### Dependence of the volume per atom of PbTiO3 (cubic perovskite) on pressure, with a search for a set value

For PbTiO3 (cubic perovskite), the pressure is sought at which the volume per atom comes to 11.50 Å³, with a tolerance of 0.04 Å³. Each run uses WC as implemented in GPAW. The available runs are restricted to the settings 0, 4, 8 and 12 GPa.

A first calculation at 0 GPa gives 12.08 Å³. It is known that pressure lowers the volume per atom. With the present value too high, the appropriate next setting is 8 GPa, and it gives 11.63 Å³. A straight line through the last two runs reaches the target at about 10.3 GPa. The nearest available setting is 12 GPa, which gives 11.43 Å³. No available setting reproduces the target of 11.50 Å³ within the tolerance. It lies between the results for the neighbouring settings 8 GPa and 12 GPa, of which 12 GPa is closer, with 11.43 Å³. Linear interpolation between the two gives about 10.6 GPa.